The aim of this search is to find the share of Si replaced by C at which the bulk modulus of Si3Ge (P-4m2) reaches 226 GPa, within 8 GPa. The question is answered with PET-OMat-S calculations in UPET. Only the settings 0, 33.3, 50, 83.3 and 100 % are available for the runs.

The search begins at 0 %, where the result is 80 GPa.

The search began at one of the two extreme settings, and the value obtained there was too low. This leaves only the settings on a single side as options, and 33.3 % was run next. It gave 122 GPa.

The last step went in the right direction but not far enough, so the next run is made further on, at 50 %. It gives 148 GPa.

The direction of the last step was right, but its size was not sufficient. At 83.3 %, further along, the calculation gives 222 GPa.

This result lies close enough to the target, so no further runs are needed.